# Finding the biaxial strain in the (001) plane that gives Si3N4 (Fd-3m) a target mean nearest-neighbour distance

The question here is at which biaxial strain in the (001) plane the mean nearest-neighbour distance of Si3N4 (Fd-3m) reaches 1.8186 Å, within 0.0005 Å. We answer it with PET-OMat-S calculations in UPET 0.3.1. Calculations are possible at -0.5, 0, +0.5 and +1 %, and at no other settings.

Our first setting is 0 %, which gives 1.8164 Å. So far the value is too low, and stretching a crystal usually moves its atoms apart. That points to +1 % as the next setting, and it gives 1.8204 Å. A straight line through the last two runs reaches the target at about +0.55 %. The nearest available setting is +0.5 %, which gives 1.8183 Å. That is close enough to 1.8186 Å, and the search ends after three runs.

Here is the full list of runs described above, from first to last.

| strain (%) | mean nearest-neighbour distance (Å) |
|---|---|
| 0 | 1.8164 |
| 1 | 1.8204 |
| 0.5 | 1.8183 |